The aim here is to find the pressure that gives NaCl (rock salt) a volume per atom of 19.151 Å³, within 0.200 Å³. All runs use SCAN, in VASP. Runs are available only at 0, 2, 4, 6 and 8 GPa.

The first run, at 0 GPa, gives 21.462 Å³.
So far the value is too high. It is known that pressure lowers the volume per atom. The search therefore moves to 2 GPa, which gives 20.307 Å³.
A linear estimate from the last two runs puts the target near 4.0 GPa. The closest available setting is 4 GPa, which gives 19.249 Å³.
The result is close enough to the target. The search took three runs.